This brief records a search for the strain along [110] under uniaxial stress that brings the phonon-limited electron mobility at 300 K along the stress of ScAl2N3 (I-4m2) to 475.1 cm²/(V s), to within 1.0 cm²/(V s), using PBEsol as implemented in Quantum ESPRESSO. The mobility also draws on other calculations: HSE06 bands from VASP, and GGA electron–phonon couplings from Quantum ESPRESSO. Only the settings -1.5, -1, -0.5 and 0 % are accessible to the calculations.

Starting at -1.5 %, the value obtained is 453.4 cm²/(V s). An extreme setting was used for the first run, and the resulting value fell short of the target. The remaining settings all lie on one side of it. Of these, -1 % came next and gave 464.5 cm²/(V s). On a linear estimate from the last two runs, about -0.52 % is required. The run at -0.5 %, closest to this, gives 467.4 cm²/(V s). The change was in the right direction but insufficient. Continuing to 0 % yields 474.8 cm²/(V s). This lies within the tolerance, and the search ends here.

The runs described above are collected in the table that follows, ordered as they were performed.

```
strain (%)	phonon-limited electron mobility at 300 K along the stress (cm²/(V s))
-1.5	453.4
-1	464.5
-0.5	467.4
0	474.8
```